# Which biaxial strain in the (0001) plane gives Sn3PO4F3 (R3) the wanted energy above the undeformed crystal

The question for Sn3PO4F3 (R3) is which biaxial strain in the (0001) plane gives an energy above the undeformed crystal of 0.31 meV/atom within 0.05 meV/atom. Runs with PBE in GPAW 26.7.0 settle it. Runs are possible only at -1, -0.5, +0.5 and +1 %, so the answer is limited to these settings.

The first run, at +0.5 %, gives -0.15 meV/atom. Too low, but a single run does not tell us the direction. At -1 % the result is 0.75 meV/atom. The results at -1 % and +0.5 % bracket the target. A run at -0.5 %, between the two, yields 0.28 meV/atom. That meets the target of 0.31 meV/atom within the tolerance. The search ends after three runs.